**The density of SnPb4Se2S3 (I4/mmm) as a function of the biaxial strain in the (110) plane**

We seek the biaxial strain in the (110) plane at which SnPb4Se2S3 (I4/mmm) attains a density of 6.960 g/cm³, within 0.020 g/cm³, using r2SCAN calculations in VASP. Calculations are, however, available only at 0, +1.2, +2.4 and +3.6 %, so the answer must be drawn from these settings alone.

We begin at 0 %, which gives 7.268 g/cm³. Because stretching a crystal usually lowers its density, a value that is too high indicates which side of the range to explore. The next run, at +1.2 %, yields 7.115 g/cm³.

Drawing a straight line through the two most recent results, one expects the target at roughly +2.4 %. At +2.4 %, the nearest available setting, the value is 6.965 g/cm³. As this is within the tolerance of the target, the search is complete, having required three runs in all.